At which pressure does the volume per atom of BiVO4 (I4_1/a) reach 12.29 Å³, within 0.10 Å³? We answer this with calculations using r2SCAN in the unnamed plane-wave code. Settings in between cannot be run. The allowed settings are -2, -1, 0, 1.8, 2.1, 9 and 22.5 GPa.

We start at −1 GPa. The result is 12.79 Å³. Our value is too high. It is known that pressure lowers the volume per atom. This points to 1.8 GPa as the next setting. With 1.8 GPa, the value is 12.54 Å³.

A linear estimate from the last two runs points to about 4.60 GPa. We take the nearest setting, 2.1 GPa. The result is 12.52 Å³. The last step went the right way but not far enough. So we go further, to 9 GPa. It gives 12.00 Å³. The search ends without a match. The results for 2.1 GPa and 9 GPa lie on either side of 12.29 Å³. Both miss the tolerance. We report 2.1 GPa, with 12.52 Å³, as the closest. Between the two results, a straight line reaches 12.29 Å³ at about 5.15 GPa.